# Finding the biaxial strain in the (110) plane that gives Ba2TiSnO6 (P4/mmm) a chosen band gap

Calculations with PBEsol, run in GPAW, can tell us at which biaxial strain in the (110) plane the band gap of Ba2TiSnO6 (P4/mmm) comes to 2.13 eV, within a tolerance of 0.04 eV. The calculations can only be carried out at a fixed set of settings, namely -3, -1.5, 0, +1.5 and +3 %.

The first run, at 0 %, gives 2.43 eV. The value is above the target, but from one run we cannot yet tell which way the setting should change. A second run at -1.5 % gives 2.58 eV. A straight line through the last two runs reaches the target at about +3.0 %. The nearest available setting is +3 %, which gives 2.04 eV. One of the runs at 0 % and +3 % is above the target and the other below it. A run at +1.5 %, in between, gives 2.23 eV. No available setting hits the target. The neighbouring settings +1.5 % and +3 % bracket 2.13 eV, yet both results miss it by more than the tolerance allows. The nearest is +3 %, which gives 2.04 eV, and a linear estimate between them places the target at roughly +2.3 %.